Determination of the biaxial strain in the (0001) plane yielding a specified mean nearest-neighbour distance for SrAu2 (P6/mmm)

A mean nearest-neighbour distance of 2.950 Å, within 0.001 Å, was sought for SrAu2 (P6/mmm) by varying the biaxial strain in the (0001) plane. All runs were performed with PBE in VASP 6.6.1. No settings other than -1.5, -1, -0.5 and 0 % can be used in the calculations.

The calculation at -0.5 %, the first of the series, gave 2.970 Å.

Because stretching a crystal usually moves its atoms apart, a value that is too high indicates on which side the next setting should lie. Accordingly, -1 % was tried, with a result of 2.960 Å.

A linear estimate from the last two runs places the target near -1.50 %. The run was made at -1.5 %, the closest setting available, and gave 2.950 Å.

As this falls within the tolerance, no further settings were examined.